For GaAl3N4 (Cm) I look for the biaxial strain in the (001) plane that brings the strain normal to the plane to 0.34 %, give or take 0.07 %, using PBEsol in VASP. Runs are possible at -1, -0.5, +0.5 and +1 % only, so I have to work with those points.

The first setting I try is +1 %. Result: -0.72 %. The last result is too low, and a crystal that is stretched in a plane usually gets thinner across it. I therefore chose -0.5 % as the next setting. Result: 0.36 %. This is close enough to 0.34 %, and the search ends. For exactly 0.34 %, interpolation between the runs gives a setting of about -0.472 %.